AlCo (CsCl type): setting the uniaxial stress by varying the strain along [001] under uniaxial stress

For AlCo (CsCl type), the strain along [001] under uniaxial stress is sought at which the uniaxial stress comes to −1.5 GPa (within 0.3 GPa). Calculations with SevenNet-l3i5 in SevenNet were used for this. Calculations can be carried out at -2, -1, +1 and +2 % only.

The initial run was done at +1 % and yields 1.5 GPa. The value so far is too high. Since more stretching needs more tensile stress, the next run uses −1 %, which gives −1.6 GPa. With this, the tolerance is satisfied and the search was stopped. If the runs are interpolated, exactly −1.5 GPa corresponds to about −0.94 %.